Which of the films that contain nitrogen reaches the wanted minimum direct gap

Which of 14 films that contain nitrogen has a minimum direct gap of 2.53 eV, within 0.10 eV? The candidates were calculated one at a time with r2SCAN+D3(BJ) in the unnamed code to answer this.

The table below lists the mean nearest-neighbour distance of each candidate, as known from earlier calculations.

| candidate | crystal structure | film | mean nearest-neighbour distance (Å) |
|---|---|---|---|
| MgGeN2(11-20) | P3m1 | 6.5 Å | 1.84 |
| ScGa2N3(110) | – | 10 Å, Sc at the surface | 1.95 |
| Mg3N2(11-20) | R-3c | 8.1 Å | 2.03 |
| Si2N2O(010) | – | 8 Å, N at the surface | 1.64 |
| NaScZn4N4(100) | P2/m | 17.3 Å | 2.06 |
| Ca2PN3(001) | Cmce | 11.2 Å | 1.87 |
| MgZn2N2(11-20) | P-3m1 | 9.9 Å | 1.93 |
| AlGa2N3(110) | – | 10 Å, Al at the surface | 1.87 |
| Sr2N(11-20) | R-3m | 7.6 Å | 2.37 |
| AlN(11-20) | P6_3/mmc | 9.9 Å | 1.88 |
| ZnCN2(110) | I-42d | 12.4 Å | 1.40 |
| Si6Sb2N4O3(010) | – | 8 Å, Sb at the surface | 1.75 |
| ScAl2InN4(11-20) | P3m1 | 5.0 Å | 1.91 |
| Si6As2N4O3(010) | – | 8 Å, As at the surface | 1.71 |

The choice of candidates was guided by a trend seen earlier for films that contain nitrogen: where the mean nearest-neighbour distance is larger, the minimum direct gap is mostly smaller. For Ca2PN3(001), the first candidate, the calculated minimum direct gap is 2.97 eV. Since the result lies above the target, the next candidate has a larger mean nearest-neighbour distance. It is ScGa2N3(110), at 1.95 Å, and it gives 1.46 eV. Drawing a straight line through the last two points gives a mean nearest-neighbour distance of roughly 1.89 Å for the target, and the nearest remaining candidate, AlN(11-20) (1.88 Å), yields 2.60 eV. That matches 2.53 eV within the tolerance, so this crystal is the one being looked for.